This section seeks, among 11 point defects in crystals that contain gallium, a crystal whose maximum gap near the Fermi level equals 3.78 eV to within 0.09 eV, with each candidate calculated in turn using r2SCAN as implemented in VASP. Previous calculations supply the change in volume per atom of all candidates considered here, which are listed in the following table.

```
candidate   crystal structure                      defect  change in volume (%)
Al2GaInO6                  R3  Mo-doped, cell of 40 atoms                 2.937
GaP               zinc blende                      25% Ge                 2.022
Al2Ga2SiO8                 Cm                     6.25% N                 1.136
AlGaIn2P4               P-4m2  Hg-doped, cell of 32 atoms                 1.251
GaIn5N6                  P31m  Zn-doped, cell of 36 atoms                -1.229
ScAl2GaO6               P-3m1                    4.17% Cl                 4.515
GaInN2                    R3m  Cd-doped, cell of 28 atoms                 0.117
Ga6As5P                  P3m1  In-doped, cell of 36 atoms                 1.210
Ga2InP3                  P3m1  Cd-doped, cell of 24 atoms                 1.696
AlGa2InO6                  R3  Cd-doped, cell of 40 atoms                 2.812
AlGa4As5                  I-4  Sn-doped, cell of 30 atoms                 1.791
```

For point defects in crystals that contain gallium, earlier results indicate that a larger change in volume per atom mostly comes with a larger maximum gap near the Fermi level. This relation is used to direct the search. For the first candidate, Cd-doped Ga2InP3, the result is 1.29 eV. Since this is too low, a crystal with a larger change in volume per atom is taken next: Mo-doped Al2GaInO6, with a change in volume per atom of 2.937 %, which gives 2.47 eV. A linear estimate based on the last two results suggests a change in volume per atom of about 4.315 %. Of the remaining crystals, ScAl2GaO6 with 4.17% Cl (4.515 %) lies nearest to this, and its result is 3.74 eV. With this result, the crystal in question is identified as the one that was sought, after three runs in total.